**Selection of a crystal from crystals of two elements for a set electronic permittivity**

To identify which of 9 crystals of two elements had an electronic permittivity of 8.87 within 0.30, the candidates were calculated individually with r2SCAN+D3(BJ)-ATM in the unnamed plane-wave code. Previously calculated values of the band gap for the candidates were as follows.

| candidate | band gap (eV) |
|---|---|
| BN (zinc blende) | 5.009 |
| GeO2 (Pbcn) | 2.882 |
| BSb (zinc blende) | 0.849 |
| SiO2 (P3_221) | 6.664 |
| BAs (zinc blende) | 1.367 |
| GeO2 (P1) | 4.448 |
| HfS2 (CdI2 type) | 1.387 |
| V2O5 (Pmmn) | 2.127 |
| BP (zinc blende) | 1.399 |

The choice of candidates was guided by earlier results for crystals of two elements, in which the electronic permittivity was mostly lower where the band gap was larger.

1. Starting with V2O5, the calculation gave 5.13.
2. As the value fell short of the target, the next candidate was BSb, whose band gap was smaller at 0.849 eV. The result was 10.74.
3. By a linear estimate from the two latest results, the target corresponds to a band gap of about 1.275 eV. The closest remaining candidate, BAs at 1.367 eV, yielded 9.28.
4. A straight line through the last two results put the target at a band gap of about 1.512 eV. Of the candidates left, BP came nearest, at 1.399 eV, and it gave 8.74.

The value agreed with the target of 8.87, so this crystal was taken as the one sought.